# Search over biaxial strain in the (11-20) plane for a target longitudinal speed of sound of AlBP2 (R3m)

The longitudinal speed of sound of AlBP2 (R3m) was to be brought to 8.92 km/s, within 0.01 km/s, by choice of the biaxial strain in the (11-20) plane. The runs used PBEsol in Quantum ESPRESSO. No runs were possible between or beyond the listed settings, which were -1.5, -1, -0.5 and 0 %.

The run at 0 % came first and gave 8.83 km/s. After the first run at an extreme setting gave a value that was too low, the search was limited to settings on one side. The result for -0.5 % was 8.88 km/s. A straight line through the last two runs reached the target at about -0.90 %. The nearest setting available, -1 %, gave 8.92 km/s. The result fell within the tolerance, and no further runs were needed.